For TiO2 (Pnma), the question was at which strain along [010] under uniaxial stress its volume per atom would equal 11.366 Å³, within 0.010 Å³. It was answered with PBEsol calculations run in the unnamed plane-wave code. The calculations could be set up only at the following settings: -1.5, 0, +1.5 and +3 %.

The starting point was +3 %, where the value came out as 11.474 Å³.

At this point the result was too high. It is known that stretching a crystal usually gives it more volume, so the search moved to +1.5 %. This gave 11.372 Å³.

This met the target within the tolerance. In all, two runs were made.